Here, 11 crystals of space group Pm are candidates for a band gap of 3.241 eV, with a tolerance of 0.100 eV. Their band gaps are calculated singly with mBJ, run in VASP, until one fits. Relaxation of the crystal structures preceded these calculations and was carried out with r2SCAN. As a guide, the following table gives the mean atomic mass of each crystal, already known.

| candidate | mean atomic mass (u) |
|---|---|
| LaLuSc2O6 | 50 |
| Cd8Te5Se3 | 111 |
| Si3Ge3N8 | 30 |
| Sc3Al3GaBN8 | 26 |
| MgZn5Cd2O8 | 44 |
| MgZn2CdO4 | 41 |
| KNaH2Se2 | 37 |
| ScAl3In4N8 | 44 |
| YScAl4N6 | 27 |
| ZnHg3SeS3 | 105 |
| K6Au2Si5Ge3 | 62 |

For crystals of space group Pm, earlier work suggests a general tendency: where the mean atomic mass is higher, the band gap is mostly smaller. The search makes use of this.

The first calculation, for Cd8Te5Se3, yields 1.427 eV. Too low, then. Moving to a lower mean atomic mass leads to K6Au2Si5Ge3 (62 u), for which the calculation returns 1.180 eV. Contrary to expectation, K6Au2Si5Ge3 lies further from the target. The mean atomic mass alone does not decide the outcome, and the search goes on. With the value below the target, Sc3Al3GaBN8 is chosen for its lower mean atomic mass of 26 u. Its result is 3.304 eV. This is the crystal the search was meant to find, and it took three runs to reach it.